On the share of Zn replaced by Mg needed for a given density in ZnO (zinc blende)

At which share of Zn replaced by Mg does the density of ZnO (zinc blende) reach 4.471 g/cm³, within 0.200 g/cm³? Calculations with LDA in GPAW answer this. Runs could be performed at 0, 25, 50, 75 and 100 % and at no other settings.

The first run, at 25 %, gives 5.238 g/cm³. With the result too high and no direction yet known, a second run is made at 75 %, giving 3.673 g/cm³.

Drawing a straight line through the last two results puts the target near 50 %, so the next run is at 50 %, the closest setting available. It gives 4.456 g/cm³. That result is within the tolerance, and no further runs were needed.

Listed below, in order of execution, are all the runs discussed so far.

```
share replaced (%)  density (g/cm³)
25                            5.238
75                            3.673
50                            4.456
```